Finding the thickness of a hydrogen-capped film with (11-20) faces that gives SiGe3 (P3m1) a chosen minimum direct gap

For SiGe3 (P3m1), the minimum direct gap depends on thickness of a hydrogen-capped film with (11-20) faces. Which value gives 0.974 eV, within 0.060 eV? PBE calculations in VASP decide. We may pick from 6, 8, 10 and 12 Å. No other setting can be run.

At 8 Å, the first run gives 1.613 eV. The result is too high. One run says nothing about direction. So 6 Å is tried. The result is 2.200 eV. The result moved away from the target. Next is 10 Å, on the other side. It gives 1.233 eV. Right direction, too short a step. We go on to 12 Å and get 0.969 eV. That is close enough to 0.974 eV. The search stops after four runs.